Pressure needed for a chosen mean nearest-neighbour distance in As3Se2S (P-3m1)

Question: at which pressure does the mean nearest-neighbour distance of As3Se2S (P-3m1) come to 2.6136 Å, within 0.0070 Å? I answer it with PBEsol calculations in GPAW 26.7.0. My choice is limited to 0, 5, 10, 15 and 20 GPa.

The first run, at 0 GPa, gives 2.6982 Å. Current result: too high. Because pressure usually brings the atoms closer together, the next setting is 5 GPa. It gives 2.6525 Å. Drawing a straight line through the last two results, I expect the target at about 9.3 GPa. At 10 GPa, the nearest setting, the result is 2.6164 Å. That meets the target of 2.6136 Å, and I end the search.